To find the biaxial strain in the (0001) plane that brings the volume per atom of YAlO3 (R-3c) to 10.39 Å³ (within 0.02 Å³), I ran a series of PBEsol calculations in VASP. Runs are only possible at 0, +0.75, +1.5 and +2.25 %, so I'll stick to those.

At 0 % the first calculation gives 10.05 Å³.

The current value is too low. I went to +1.5 % because stretching a crystal usually gives it more volume, and that run returned 10.27 Å³.

A linear estimate from the last two runs gives roughly +2.32 %, so the next run was at +2.25 %, the closest I can do, with 10.39 Å³.

Since this is within the tolerance, I ended the search here.